**Density as a selection criterion for crystals that contain oxygen**

From a set of 11 crystals that contain oxygen, a crystal with a density of 7.2 g/cm³, allowing a deviation of 0.1 g/cm³, is to be found. Each candidate is calculated individually in UPET 0.3.1 at the PET-MAD-S 1.6+D3(BJ) level. The following table gives the known mean atomic mass of every candidate.

| candidate | structure | mean atomic mass (u) |
|---|---|---|
| ZrSnO3 | R3m | 51.59 |
| HfSiO4 | F-43m | 45.10 |
| GeSnO4 | P-42_1m | 42.56 |
| HfTi3O8 | Cmmm | 37.51 |
| TaNb2VO10 | P1 | 41.26 |
| GeO2 | P6_222 | 34.88 |
| CdH2O2 | P-3m1 | 29.28 |
| TiTeO4 | Cmmm | 39.91 |
| Mg3Zn2CdO6 | Pm | 34.34 |
| BaSnO3 | cubic perovskite | 60.81 |
| TiO2 | P4_2/nmc | 26.62 |

Earlier results for crystals that contain oxygen show that those with a higher mean atomic mass mostly have a higher density. This is used to guide the choice of candidates. A first calculation is made for HfSiO4, yielding 3.3 g/cm³. A higher mean atomic mass is sought in the next candidate because the last result lies below the target. This leads to BaSnO3, with 60.81 u, which gives 7.2 g/cm³. This crystal is therefore accepted as the one looked for, and the search is concluded.